At which biaxial strain in the (0001) plane does the volume per atom of PtSe2 (CdI2 type) reach 20.85 Å³, within 0.01 Å³? Calculations with vdW-DF-cx in SIESTA answer this question. For this search, the permitted settings are -1, 0, +1 and +2 % and no others.

With the first setting, 0 %, the value is 20.82 Å³.

It is known that stretching a crystal usually gives it more volume. As the current value is too low, the next setting is +2 %, and it gives 20.92 Å³.

A straight line through the last two runs reaches the target at about +0.6 %. The nearest available setting is +1 %, which gives 20.85 Å³.

The target of 20.85 Å³ is met within the tolerance, and no further runs are needed.